At what strain along [100] under uniaxial stress does the volume per atom of Cd5HgSe6 (Cm) reach 28.74 Å³, within 0.02 Å³? We answer this with SevenNet-l3i5+D3(BJ) calculations in SevenNet. Runs are limited to -2.4, -1.2, 0, +1.2 and +2.4 %, and no intermediate settings are available.

At −1.2 %, the starting point, the result is 28.84 Å³. Physically, stretching a crystal usually gives it more volume. As the value so far is too high, the next run was made with −2.4 %, which yields 28.75 Å³. The target value is thus reached within the tolerance, and the search ends at this point.